At what biaxial strain in the (0001) plane does the density of ScGaO3 (P6_3/mmc) reach 4.66 g/cm³ within 0.01 g/cm³? Runs with PET-OMat-S in UPET settle this. Calculations are available only at -1, 0, +1 and +2 %, so the answer must be chosen from these settings.

A first calculation at 0 % yields 4.74 g/cm³. Because stretching a crystal usually lowers its density, a value that is too high calls for a move to +2 %. That setting gives 4.66 g/cm³. This meets the target: at +2 %, the value is 4.66 g/cm³, found after two runs.